## Finding the biaxial strain in the (111) plane that gives TaC (rock salt) the right volume per atom

At what biaxial strain in the (111) plane does TaC (rock salt) arrive at a volume per atom of 10.823 Å³, give or take 0.030 Å³? The search below answers this with HSE06 calculations in the unnamed code. Because runs can only be performed at -3.6, -2.4, -1.2 and 0 %, the question comes down to choosing among these settings.

A first calculation at 0 % yields 11.008 Å³. So far the result is too high. Physics offers a guide here: stretching a crystal usually gives it more volume. Following that hint, the next run uses -2.4 % and yields 10.666 Å³.

On a linear estimate, the target lies at about -1.3 %. The nearest setting that can be used is -1.2 %, and it gives 10.836 Å³. With that, the target of 10.823 Å³ is met within the tolerance, and three runs turned out to be enough.